**Finding the share of Re replaced by Fe that gives TiRe (CsCl type) a chosen transverse speed of sound**

The task is to find the share of Re replaced by Fe at which TiRe (CsCl type) has a transverse speed of sound of 3.42 km/s, give or take 0.09 km/s. We use PET-OMAD-S in UPET 0.3.1 and try one setting after another. Only 0, 25, 50, 75 and 100 % are available as settings for the runs, and any answer must be chosen from among them.

At 50 %, the starting point of the search, the result is 2.78 km/s.

So far the result is too low. With only one point we do not know which way the setting should move, so a second run at 25 % follows, giving 2.53 km/s.

Since the result got worse, we go in the opposite direction to 75 % and obtain 3.15 km/s.

A straight line through the last two runs reaches the target at about 97 %. The nearest setting available is 100 %, and it gives 3.58 km/s.

Here the search ends without a match. The settings 75 % and 100 % sit next to each other, and the target 3.42 km/s falls between their results, but both miss it by more than the tolerance allows. The nearest is 100 %, which gives 3.58 km/s, and drawing a straight line between the two results suggests the target would be met at about 91 %.